We are looking for a crystal among 8 crystals with the cubic perovskite structure whose transverse speed of sound is 4.581 km/s to within 0.090 km/s. The transverse speed of sound is calculated for one candidate after another, using RPBE in SIESTA.

We begin with what earlier calculations tell us: the mean nearest-neighbour distance of every candidate, shown in the table below.

\begin{tabular}{lr}
\hline
candidate & mean nearest-neighbour distance (Å) \\
\hline
SrZrO3 & 2.2787 \\
SrTiO3 & 2.1472 \\
ZrSnO3 & 2.2741 \\
RbNiF3 & 2.2691 \\
RbCdF3 & 2.4630 \\
CsCdCl3 & 2.9221 \\
RbHgF3 & 2.5231 \\
ZrGeO3 & 2.2516 \\
\hline
\end{tabular}

For crystals with the cubic perovskite structure, earlier results show that the mean nearest-neighbour distance and the transverse speed of sound mostly move in opposite directions, so that a larger mean nearest-neighbour distance goes with a lower transverse speed of sound. We used this trend to pick the next candidate.

1. First we calculate RbHgF3, which gives 1.720 km/s.
2. We need to bring the value up, so the next crystal should have a smaller mean nearest-neighbour distance. We pick SrTiO3 (2.1472 Å) and get 4.609 km/s.

With this result the crystal meets the requirement, and the search stops.